Finding the share of W replaced by Ag that gives W (bcc) a chosen density

At what share of W replaced by Ag does W (bcc) reach a density of 16.73 g/cm³, to within 0.50 g/cm³? Calculations with EAM in LAMMPS answer this. Any answer must be taken from the settings that can actually be run, which are 0, 25, 50, 75 and 100 %.

The first run, at 75 %, gives 12.23 g/cm³. The value is too low, but one run alone does not tell us which way to move. A second run at 100 % gives 10.14 g/cm³. A linear estimate from the last two runs gives about 21 %. The nearest setting we can use is 25 %, and it yields 16.45 g/cm³. With 16.45 g/cm³ at 25 %, the target of 16.73 g/cm³ is met, after three runs in total.